Finding the biaxial strain in the (001) plane that gives SnO2 (rutile) a chosen maximum zone-centre phonon frequency without LO shift

Calculations with rigid-ion Morse in LAMMPS 22 Jul 2025 are used to find out at which biaxial strain in the (001) plane the maximum zone-centre phonon frequency without LO shift of SnO2 (rutile) equals 891.7 cm⁻¹, within 2.0 cm⁻¹. Only the following settings are available for runs: -1.5, -1, -0.5 and 0 %.

The first run, at 0 %, gives 857.2 cm⁻¹.

An initial calculation at the limit of the range gave a value below the target. Only settings in one direction are therefore left, and −1 % follows with 880.8 cm⁻¹.

If the value changes linearly, the target lies at about −1.46 %. So we take −1.5 %, the nearest setting, and find 892.8 cm⁻¹.

We have reached the target of 891.7 cm⁻¹ within the tolerance, which ends the search.